Here is the question. At which biaxial strain in the (100) plane does the Fermi velocity of Cu3Pt (C2/m) reach 6.56 ×10⁵ m/s, within 0.01 ×10⁵ m/s? We answer it with PBEsol calculations in VASP. Nothing between the listed points is computed. The available settings are -2.25, -1.5, -0.75 and 0 %.

At 0 %, the first run gives 6.66 ×10⁵ m/s.

With the extreme setting yielding an excessive value in the first run, the remaining candidates all lie on a single side. The subsequent calculation at −1.5 % returns 6.47 ×10⁵ m/s.

The last two runs define a straight line. That line reaches the target around −0.79 %. So we go to −0.75 %, which gives 6.55 ×10⁵ m/s.

That result falls inside the tolerance. The search ends here, with three runs in total.